Search among sheets that contain tellurium for a given interlayer binding energy

Target: an interlayer binding energy of 0.327 J/m², within 0.010 J/m², among 12 sheets that contain tellurium. Each candidate is calculated separately with rev-vdW-DF2 in VASP 6.6.1.

For each candidate, the layer spacing from earlier calculations is as follows.

| candidate | form | layer spacing (Å) |
|---|---|---|
| PtTe | parallel, Te over Pt | 7.209 |
| Ga2TeSe | turned 180°, Se over a hollow | 8.162 |
| WTe2 | turned 180°, Te over a hollow | 7.277 |
| HgPbTe2 | turned 180°, Te over Te | 9.344 |
| Bi2Te2Se | parallel, Te over Te | 10.044 |
| WTeSe | turned 180°, Te over a hollow | 6.941 |
| GeBiSbTe4 | parallel, Te over Ge | 14.352 |
| Sc2GeTe2Se2 | parallel, Se over Te | 14.584 |
| CoTe2 | parallel, Te over Co | 5.964 |
| WTeS | turned 180°, S over W | 6.634 |
| Ti2PTe2 | turned 180°, Te over Te | 10.277 |
| NbTeSe | parallel, Se over Nb | 6.609 |

Among sheets that contain tellurium, a larger layer spacing mostly goes with a lower interlayer binding energy, according to earlier results. The choice of the next candidate follows this trend. WTeS is taken first. Result: 0.386 J/m². This is too high, so a crystal with a larger layer spacing is next: Ga2TeSe, with a layer spacing of 8.162 Å. It gives 0.251 J/m². The straight line through the two latest results reaches the target near a layer spacing of 7.302 Å. The nearest candidate left is WTe2, at 7.277 Å, which gives 0.307 J/m². A straight line through the previous two results gives a layer spacing of about 6.961 Å for the target. Next is WTeSe (6.941 Å), the nearest remaining, with 0.321 J/m². This is within the tolerance of the target, so this crystal is the one sought.